Among 16 crystals that contain ruthenium, we look for one that reaches a net spin moment per atom of 0.263 μB, within 0.050 μB, calculating each candidate with r2SCAN in VASP. The crystal structures come from an earlier relaxation with PBEsol. Earlier calculations give the density of states near the Fermi level of each candidate, as the following table lists.

\begin{tabular}{lr}
\hline
candidate & DOS within 0.2 eV of the Fermi level (states/eV per atom) \\
\hline
MnRu3Ge4 (R3) & 0.50 \\
YRu3Pb2 (P6/mmm) & 0.90 \\
Co3Ni3Ru2 (P-4m2) & 0.71 \\
Fe6Ru (C2/m) & 0.67 \\
LaMnRuSi2 (I-4m2) & 0.31 \\
Sr2ZrRuO6 (Amm2) & 0.19 \\
CoNiPtRu (Pmm2) & 1.04 \\
HfRuSn2O6 (Fm-3m) & 0.27 \\
FeRu2Si (Heusler) & 0.44 \\
TaAlCoRu (Pmmm) & 0.38 \\
SrRu2PbO6 (I-42m) & 0.29 \\
AlRuN2 (P-4m2) & 0.58 \\
Co6RhRu (Pmm2) & 0.94 \\
La2AlRuO6 (P4/mmm) & 0.17 \\
TaCoNiRu (F-43m) & 0.94 \\
CaZrRu2O6 (R32) & 0.38 \\
\hline
\end{tabular}

Earlier results for crystals that contain ruthenium guide the search. In these crystals, the net spin moment per atom is mostly larger when the density of states near the Fermi level is higher.

The search starts with MnRu3Ge4, whose net spin moment per atom comes out as 0.497 μB. This is too high, so the next candidate has a lower density of states near the Fermi level: TaAlCoRu, with 0.38 states/eV per atom. It gives 0.247 μB. So the search ends here, with the crystal it looks for.